The target was a minimum direct gap of 0.29 eV for GaAlSb2 (Pmc2_1), within 0.01 eV, reached by varying the shear strain between [100] and [010]. The calculations used PBEsol in GPAW. Before these calculations, the structures were relaxed with PBE. Runs were possible only at 0, +1.8, +3.6 and +5.4 %.

The first run, at 0 %, gave 0.34 eV.

Since the opening run sat at the edge of the available settings and came out too high, only one direction was left to search. +3.6 % followed and returned 0.23 eV.

The last two results, joined by a straight line, pointed to about +1.6 %. The nearest setting was +1.8 %, which gave 0.29 eV.

As this lay within the tolerance, the search stopped here, having used three runs.

The runs were carried out in the following order.

```json
[
  {"strain (%)": 0, "minimum direct gap (eV)": 0.34},
  {"strain (%)": 3.6, "minimum direct gap (eV)": 0.23},
  {"strain (%)": 1.8, "minimum direct gap (eV)": 0.29}
]
```